Among 10 crystals that contain indium, we looked for a net spin moment per atom of 1.171 μB to within 0.040 μB, calculating one candidate at a time with PBE in FLEUR.

Earlier calculations had given the density of states near the Fermi level for every candidate, as shown in the following table.

```
candidate           DOS within 0.2 eV of the Fermi level (states/eV per atom)
Mn2InNi4Sb (R-3m)                                                        0.64
Ba2NdIn (Heusler)                                                        5.18
Co3InN (Pm-3m)                                                           0.57
TiIn3O6 (R3)                                                             0.35
InFe2Co (P4/mmm)                                                         0.83
InNi3 (Cu3Au type)                                                       1.00
Sr2NdIn (Heusler)                                                        4.95
MnAlInCu (P4mm)                                                          0.43
InCoO3 (P6_3/mmc)                                                        0.58
Ca2NdIn (Heusler)                                                        4.77
```

Among crystals that contain indium, a higher density of states near the Fermi level had mostly gone with a larger net spin moment per atom in earlier results, and we chose candidates accordingly.

The first candidate was TiIn3O6, and its net spin moment per atom came out as 0.022 μB. This was too low, so a crystal with a higher density of states near the Fermi level came next: Sr2NdIn, whose density of states near the Fermi level is 4.95 states/eV per atom. It gave 1.174 μB. This crystal met 1.171 μB, which ended the search after two runs.